We look for the biaxial strain in the (100) plane at which Sr2Ca2As2O (Cmm2) has a minimum direct gap of 1.281 eV, within 0.005 eV, using rev-vdW-DF2 calculations in CP2K 2026.2. The structures used here had first been relaxed with r2SCAN. Calculations are available only at the following settings: -2, -1, 0, +1 and +2 %.

The first run, at 0 %, gives 1.270 eV. The value is below the target, but the direction is not yet known, so we try -1 %. This gives 1.248 eV. Reversing direction, the run at +2 % gives 1.315 eV. With the target between the values at 0 % and +2 %, the setting +1 % is tried. It yields 1.293 eV. No available setting reaches the tolerance. The results for 0 % and +1 %, which are neighbours, lie on either side of the target of 1.281 eV. Choosing the closer one gives 0 % with 1.270 eV. On a straight line between them the target lies at about +0.5 %.